## Biaxial strain in the (010) plane required for a given volume per atom of Ta6NbC7 (Immm)

For Ta6NbC7 (Immm), the biaxial strain in the (010) plane is adjusted until the calculated volume per atom lies within 0.03 Å³ of 10.90 Å³. All runs use PET-OMat-S in UPET 0.3.1. Calculations are available only at the following settings: -2, -1, 0, +1 and +2 %.

A first calculation at +1 % returns 11.43 Å³. The current result is too high, and stretching a crystal usually gives it more volume. The search therefore moves to 0 %. Result: 11.25 Å³.

From the last two runs a linear estimate gives about -1.9 %, so the next run is at -2 %, the nearest setting to it. It returns 10.92 Å³. The deviation from 10.90 Å³ is within the tolerance. The search is complete after three runs.

The runs are summarized in the following table, in chronological order.

| strain (%) | volume per atom (Å³) |
|---|---|
| 1 | 11.43 |
| 0 | 11.25 |
| -2 | 10.92 |